### The pressure at which ZnPt (P4/mmm) reaches a target bulk modulus

At which pressure does the bulk modulus of ZnPt (P4/mmm) reach 231 GPa, within 2 GPa? PBEsol calculations in VASP 6.6.1 answer this. The set of possible settings consists of 0, 2.5, 5 and 7.5 GPa and nothing in between.

We start at 0 GPa and obtain 204 GPa. Since the first run sits at the end of the range and falls short, the next step goes the only way left. We try 5 GPa and obtain 230 GPa. With this run the target 231 GPa is met within the tolerance. The search is complete after two runs.